Question: at which pressure does the mean nearest-neighbour distance of Pb2TeS (P4/nmm) reach 2.81 Å, within 0.01 Å? Calculations with CHGNet 0.3.0 in the chgnet package answer it. Only the following settings are available: 0, 1.5, 3 and 4.5 GPa.

The first run is at 0 GPa. It gives 2.86 Å. Because pressure usually brings the atoms closer together and the current value is too high, the next setting to try is 3 GPa. This yields 2.83 Å. A straight line through the last two runs reaches the target at about 5.0 GPa. The nearest available setting is 4.5 GPa. It gives 2.81 Å. This lies within the tolerance. The search ends.